At which biaxial strain in the (001) plane does the Fermi velocity of ZrN (rock salt) reach 9.812 ×10⁵ m/s, within 0.030 ×10⁵ m/s? We answer this with PBE calculations in VASP 6.6.1. We can only run the calculation at the following settings: -3, -1.5, 0, +1.5 and +3 %.

We begin with +3 %, which gives 9.596 ×10⁵ m/s. With the first run at one end of the range giving too low a value, the search can only continue toward the other end. The next step is 0 %, which yields 10.098 ×10⁵ m/s. A linear estimate from the last two runs puts the target near +1.7 %. We run at +1.5 %, the closest available setting, and get 9.820 ×10⁵ m/s. That is within the tolerance, and the search ends here.